# Target Fermi velocity of NbS2 (CdI2 type) and the corresponding biaxial strain in the (0001) plane

This memo sets out a search for the biaxial strain in the (0001) plane giving NbS2 (CdI2 type) a Fermi velocity of 4.762 ×10⁵ m/s within 0.060 ×10⁵ m/s, using PBE+D3(BJ) calculations in VASP. Runs are limited to 0, +1, +2 and +3 %, and no intermediate settings are available.

At 0 % the result is 4.874 ×10⁵ m/s. Because the first setting was at the edge of the range and its value was too high, the remaining settings all lie in one direction. +1 % follows and returns 4.575 ×10⁵ m/s. No setting meets the tolerance. The target of 4.762 ×10⁵ m/s lies between the results for 0 % and +1 %, which are neighbouring settings, but neither is close enough. The nearer is 0 %, at 4.874 ×10⁵ m/s. A straight line between the two results reaches the target at about +0.4 %.